# Biaxial strain in the (001) plane required for a target band gap of B2SbAs (P-4m2)

The biaxial strain in the (001) plane is sought at which B2SbAs (P-4m2) has a band gap of 0.51 eV within 0.02 eV. Each run is a PBE+D4 calculation in VASP 6.6.1. The choice of setting is restricted to 0, +1.2, +2.4 and +3.6 %.

First run: +3.6 %, with 0.31 eV. The first run used an extreme setting and gave a value that is too low, which leaves settings on one side only. The next is +2.4 %, giving 0.51 eV. This meets the target within the tolerance, and no further runs are needed.